## Adjusting biaxial strain in its plane to set the minimum direct gap of HfSeS (single layer)

The aim is to find the biaxial strain in its plane at which the minimum direct gap of HfSeS (single layer) equals 0.80 eV to within 0.01 eV. Calculations were performed with PBEsol in GPAW. The calculations used crystal structures that had been relaxed with r2SCAN. Within this data set, the setting takes the values 0, +0.8, +1.6 and +2.4 % only.

The search starts at +1.6 %, with a result of 0.89 eV. The value is too high. To determine the direction of change, a second run at 0 % was made, which gives 0.69 eV. Drawing a straight line through the last two points places the target at about +0.88 %. The run at +0.8 %, the nearest available setting, gives 0.79 eV. This is within the tolerance, and the search ends after three runs.